**Adjusting the mean nearest-neighbour distance of LaSn3 (Cu3Au type) by strain along [001] under uniaxial stress**

This section follows a search for the strain along [001] under uniaxial stress at which the mean nearest-neighbour distance of LaSn3 (Cu3Au type) equals 3.321 Å within 0.001 Å, using PBEsol in VASP. It is worth keeping in mind that the runs are limited to a fixed set of settings, namely 0, +0.75, +1.5 and +2.25 %.

At 0 %, the starting point, the result is 3.346 Å. Since the first run, made at the end of the range, gave a value that was too high, every setting that could lower it lies on the same side. We take +0.75 % next and find 3.337 Å. The linear estimate from the last two runs is about +2.08 %. The nearest available setting is +2.25 %, and there the value is 3.321 Å. With this value inside the tolerance, the search is complete after three runs.